**Mean nearest-neighbour distance of MnCl2 (R-3m) as a function of biaxial strain in the (001) plane**

A target mean nearest-neighbour distance of 2.529 Å, with a tolerance of 0.001 Å, is set for MnCl2 (R-3m). The required biaxial strain in the (001) plane is located by calculations with rVV10 in the unnamed code. No settings other than -3.6, -2.4, -1.2 and 0 % can be used for runs.

A value of 2.520 Å results from the initial run at -3.6 %.

Because stretching a crystal usually moves its atoms apart, and the value so far is too low, the search was moved to -2.4 %. A value of 2.529 Å was found. The tolerance is met, and the search is concluded after two runs.